This entry records a search among 11 films with (100) faces for one with an electron affinity of 5.194 eV, within 0.100 eV. Candidates are calculated one after another with r2SCAN, using the unnamed code. Previously calculated values of the band gap are as follows for each candidate.

```
candidate,crystal structure,film,band gap (eV)
CO2(100),P4_12_12,9.9 Å,5.45
Ba2ZrO4(100),I4/mmm,8.3 Å,3.23
AlGa2As3(100),Imm2,10.0 Å,1.11
InAg2BS4(100),I-4,13.9 Å,1.58
Ag2GeO3(100),Pmmn,9.1 Å,0.20
Si3SnH(100),–,"13 Å, H-capped, H at the surface",1.08
SrHfO3(100),Pnma,8.7 Å,4.10
TiO2(100),Pbcn,9.1 Å,2.85
Sr2TaGaO6(100),I4/m,11.1 Å,3.77
GaInAg2Se4(100),I-4,12.0 Å,0.76
TeO2(100),P4_12_12,12.1 Å,3.41
```

Earlier results for films with (100) faces show that those with a larger band gap mostly have a smaller electron affinity, which guides the choice of candidate. The first candidate is Si3SnH(100), with an electron affinity of 3.681 eV. The result falls short of the target, so a crystal with a smaller band gap is needed. Ag2GeO3(100), with 0.20 eV, gives 5.325 eV. A linear estimate from the last two results points to a band gap of roughly 0.27 eV. The closest remaining candidate is GaInAg2Se4(100), at 0.76 eV, which gives 5.134 eV. This crystal is therefore the one that was looked for, and no further candidates need checking.